The question: at which biaxial strain in the (0001) plane does the mean nearest-neighbour distance of KAlSiO4 (P31c) reach 1.823 Å, within 0.001 Å? We answer it with PBEsol calculations in VASP. The setting is limited to a fixed set. It can take -3, -2, -1 and 0 %, and nothing in between.

The search begins at 0 %, where the value is 1.832 Å. The current result is too high. We know that stretching a crystal usually moves its atoms apart. So we move to −2 %. The result there is 1.823 Å. This meets the target of 1.823 Å. The search took two runs.